## Finding a target effective hole mass among crystals that contain yttrium

The question was which of 12 crystals that contain yttrium had an effective hole mass of 0.337 mₑ, within 0.060 mₑ. It was answered by SCAN calculations in VASP 6.6.1, one candidate after another. The structures used here had first been relaxed with PBEsol. The table below lists the band gap of the candidates, taken from earlier calculations.

```
candidate         structure  band gap (eV)
Y2GaBN4                P3m1            1.0
YNbO4                 P-4m2            2.1
YSc3Ga3N7               R3m            0.9
YAlO3      cubic perovskite            3.4
YAlGaBiO6                R3            3.2
YBO3       cubic perovskite            3.4
LaYSe3                 P3m1            2.0
Y2Sc3N5                R-3m            0.3
YScTaNbO8                P2            4.1
Y2ScGaN4                R3m            1.0
YAgTeS                  R3m            1.4
YScAlN3                Imm2            1.0
```

In earlier results for crystals that contain yttrium, those with a larger band gap mostly also had a larger effective hole mass, and this trend guided the search. The first calculation, for YSc3Ga3N7, gave an effective hole mass of 0.633 mₑ. To bring the value down, a smaller band gap was needed. Y2Sc3N5, with a band gap of 0.3 eV, came next and gave 0.362 mₑ. The search ended here, since this crystal was the one being looked for.